At which share of Gd replaced by Y does the volume per atom of Gd2CuO4 (I4/mmm) reach 13.01 Å³, within 0.01 Å³? Calculations with MACE-MPA-0 in MACE 0.3.16 should answer this. The choice is limited to 0, 25, 50, 75 and 100 %. Settings in between can't be run.

At 100 %, the result is 12.74 Å³. We started at the end of the range, and the result came out too low. That leaves settings on one side only. Next is 50 %, which gives 12.88 Å³. The last two runs, joined by a straight line, point to about 4 %. So the next run is at 0 %, the nearest setting available, and it gives 13.02 Å³. Good enough. The search is finished.